Question: at which pressure does the density of states near the Fermi level of Ti (bcc) reach 1.894 states/eV per atom, within 0.020 states/eV per atom? We answer this with PBEsol calculations in VASP 6.6.1. Runs can be done at 0, 5, 10 and 20 GPa and nowhere else. Any answer has to come from one of these settings.

Run 1 is at 0 GPa and gives 2.151 states/eV per atom. Run one sat at the edge of the available settings. The value it gave was too high. So the search can only move one way from here. Next up is 5 GPa, which gives 2.018 states/eV per atom.

A straight line through the last two runs reaches the target at about 9.7 GPa. The nearest available setting is 10 GPa, which gives 1.907 states/eV per atom. The result falls within the tolerance. The search is done, with three runs in total.